For KLaCr2O6 (P4/mmm), the pressure was sought at which the calculated maximum zone-centre phonon frequency without LO shift equals 601.52 cm⁻¹ within 3.00 cm⁻¹. All runs used PBE in the unnamed code. Runs are restricted to 0, 2, 4 and 8 GPa.

The first run, at 0 GPa, gives 535.15 cm⁻¹. Here the opening run sat at a limit of the range and came out too low. The search therefore turns to the remaining side, where 4 GPa gives 568.07 cm⁻¹. A straight line through the last two runs reaches the target at about 8.1 GPa. The nearest available setting is 8 GPa, which gives 599.96 cm⁻¹. Since this is within the tolerance, no further runs are needed, and the search is complete after three runs.